## How the pressure controls the lattice parameter c of Cs2CdSeSO6 (R3m)

Using PBEsol in GPAW 26.7.0, we look for the pressure that brings the lattice parameter c of Cs2CdSeSO6 (R3m) to 20.5471 Å, within 0.1000 Å. We're limited here, because the only settings available for a run are 0, 1.5, 3 and 4.5 GPa.

Our opening run at 0 GPa yields 20.8238 Å.

The value so far is too high, and since pressure usually shortens the lattice parameters, the next setting to try is 1.5 GPa, which gives 20.3292 Å.

Here the search ends without a setting that works. The target of 20.5471 Å lies between the results for 0 GPa and 1.5 GPa, which are neighbours among the available settings, but neither result is within the tolerance. The closer of the two is 1.5 GPa, with 20.3292 Å, and a straight line between the two results would reach the target at about 0.8 GPa.